I search for the strain along [100] under uniaxial stress that gives Al2SbP (P-4m2) a mean nearest-neighbour distance of 2.4984 Å, within 0.0007 Å. The runs use PBE in VASP 6.6.1. The available runs cover -2.4, -1.2, 0, +1.2 and +2.4 %, with nothing in between.

I start at +2.4 % and get 2.5005 Å. At this point the result is too high, and stretching a crystal usually moves its atoms apart. That points to +1.2 %, and the run there gives 2.4972 Å. Although 2.4984 Å falls between the results for the neighbouring settings +1.2 % and +2.4 %, neither of them comes within the tolerance, so the search ends without a match. Of the two, +1.2 % comes closest with 2.4972 Å, and interpolating linearly between them puts the target near +1.6 %.